Calculations with PBE in the unnamed code, done for one candidate at a time, are used to find which of 9 crystals of space group Cm has an electronic permittivity of 6.190, within 0.200.

Known values of band gap, from earlier calculations, are collected in the table below for all candidates.

| candidate | band gap (eV) |
|---|---|
| AlBP2 | 1.23 |
| Al2GaB3P6 | 0.57 |
| K4Na2Al2AsP3 | 1.37 |
| Sc2AlGaN4 | 1.04 |
| Sc3GaInN5 | 1.49 |
| K4Na2Al2As3P | 1.13 |
| AlGa5N6 | 2.04 |
| ScAl2GaIn2N6 | 1.45 |
| YAlGa4N6 | 2.00 |

In earlier results for crystals of space group Cm, those with a larger band gap were mostly the ones with a lower electronic permittivity. This is used to pick the next candidate.

First comes AlBP2, whose electronic permittivity comes out as 9.773. The next candidate, AlGa5N6, has a larger band gap (2.04 eV), as the last result was too high. It gives 5.707. The last two results, joined by a straight line, point to a band gap of about 1.94 eV. Taking YAlGa4N6 (2.00 eV), the closest remaining, gives 5.985. With the value below the target, ScAl2GaIn2N6 is tried next for its smaller band gap of 1.45 eV. The result is 6.295. With this crystal found, the search is complete after four runs.